Finding the pressure that gives MgS (rock salt) the wanted minimum direct gap

We look for the pressure at which MgS (rock salt) has a minimum direct gap of 5.8 eV, within 0.1 eV, and run B3LYP calculations in VASP 6.6.1 to find it. All structures come from a prior relaxation with PBEsol. We pick the answer from 0, 3, 6, 9 and 12 GPa, because those are the only settings we can run.

We begin with 0 GPa, which gives 5.4 eV. We begin at the edge of the range and get a value that is too low. This leaves one direction open, so we continue with 6 GPa and obtain 6.1 eV. A straight line through the last two points meets the target at roughly 3.4 GPa. At 3 GPa, the nearest setting, we get 5.8 eV. With this result inside the tolerance, the search is complete.